**Selecting from sheets that contain tin by work function**

Using r2SCAN in VASP, candidates from 8 sheets that contain tin are calculated one after another until one has a work function of 6.11 eV, within 0.03 eV. Candidates and their mean nearest-neighbour distance, known from earlier calculations:

| candidate | mean nearest-neighbour distance (Å) |
|---|---|
| ZrSnTe4 | 2.923 |
| ZrHf2SnSe8 | 2.682 |
| MoSnSe2S2 | 2.507 |
| ZrSnSe2S2 | 2.623 |
| TiSnTe4 | 2.814 |
| TiSnSe3S | 2.541 |
| HfSnTe4 | 2.901 |
| HfSn3Te4S4 | 2.695 |

Earlier results show a pattern for sheets that contain tin. Those with a larger mean nearest-neighbour distance mostly have a smaller work function, which guides the next pick. The first candidate is ZrSnSe2S2. Its work function comes out at 6.24 eV. The result exceeds the target, so the search moves to a larger mean nearest-neighbour distance: ZrHf2SnSe8 (2.682 Å) yields 6.12 eV. This is the crystal that was sought, and the search ends.